Objective: find the biaxial strain in the (0001) plane at which the density of HfTaFe4 (P6_3mc) reaches 11.657 g/cm³ within 0.020 g/cm³. Each run is a PBE calculation in VASP. Runs are available only at the following settings: -1.5, -0.75, 0, +0.75 and +1.5 %.

The initial calculation at 0 % yields 11.913 g/cm³. Because stretching a crystal usually lowers its density, and the value obtained so far is too high, the search moves to +1.5 %. This run gives 11.665 g/cm³. The tolerance is met. No further runs are made.